The task is to find the biaxial strain in its plane at which BiSb3Te6 (single layer) has a film height of 7.367 Å, within 0.006 Å. Calculations with PBEsol in VASP provide the answer. For this task, you pick your runs from 0, +0.5, +1 and +1.5 % and from nothing else.

You start at +1.5 % and obtain 7.293 Å.
Since the first run sits at an end of the available range and falls short of the target, the search continues on the one side that is left. The next run uses +0.5 % and gives 7.370 Å.
That meets the target within the tolerance. The search ends here, after two runs.
Between the runs, the value would hit exactly 7.367 Å near +0.539 %.